The question addressed here is which pressure brings the volume per atom of Ca3SbN (Pm-3m) to 20.8 Å³, to within 0.1 Å³, and it is answered by a series of PET-OMAD-S+D3(BJ) calculations with UPET. Only the settings 0, 1.5, 3 and 4.5 GPa are admissible in the runs, which means that the search proceeds over these values alone.

At 3 GPa, the starting point of the search, the result is 20.3 Å³. As the current result is too low and pressure lowers the volume per atom, the search continues on the side this indicates, with 0 GPa. That run gives 21.2 Å³. From a straight line through the last two points, the target should lie at about 1.3 GPa. The closest setting that can be used is 1.5 GPa, which yields 20.7 Å³. That is close enough to the target, so the search stops at this point, having taken three runs.